Goal: a uniaxial stress of 0.399 GPa (within 0.050 GPa) for In2SeS (R3m), to be reached by adjusting the strain along [0001] under uniaxial stress. All runs used LDA in CP2K. Only the settings -1.5, -0.75, +0.75 and +1.5 % were available for runs.

First run at +0.75 %: 0.224 GPa. The value so far was too low. Since more stretching needs more tensile stress, the next run used +1.5 %, on the side this pointed to, and gave 0.423 GPa. The result lay within the tolerance, so the search stopped there.